# Selecting one of the crystals of space group Cmmm by its effective electron mass

The search looks among 11 crystals of space group Cmmm for one with an effective electron mass of 0.281 mₑ, within 0.020 mₑ. Each candidate is calculated in turn with PBEsol in VASP. Earlier calculations provide the minimum direct gap of all candidates. They are collected in the table below.

| candidate | minimum direct gap (eV) |
|---|---|
| Li2YTe2F | 0.895 |
| Mg2AlTlBr8 | 1.756 |
| PbBrCl | 2.722 |
| KAl2TlF8 | 5.850 |
| CaBrCl | 4.711 |
| HfGe2SnO8 | 1.772 |
| TiSeO4 | 1.150 |
| CaZr2PbO6 | 2.957 |
| YSc2InN4 | 0.693 |
| ZrSnO4 | 2.120 |
| YTlBr4 | 2.752 |

In crystals of space group Cmmm, the minimum direct gap and the effective electron mass mostly rise together, as earlier results show. Those with a larger minimum direct gap thus tend to have a larger effective electron mass. This guided the search. The search begins with PbBrCl, which gives 0.309 mₑ. The result is too high. The next crystal, ZrSnO4, has a smaller minimum direct gap of 2.120 eV. It yields 0.365 mₑ. The result for ZrSnO4 moved away from the target. This goes against the rule of thumb. The minimum direct gap is not all that counts. The search continues. Being too high, this points towards a smaller minimum direct gap. The candidate Mg2AlTlBr8, with a minimum direct gap of 1.756 eV, gives 0.488 mₑ. The value for Mg2AlTlBr8 moved away from the target, against expectation. The minimum direct gap is therefore not the whole story. The search goes on. Since the value is too high, the next candidate should have a smaller minimum direct gap. For YSc2InN4 (0.693 eV), the result is 0.277 mₑ. This crystal is the one sought. The search needed four runs in total.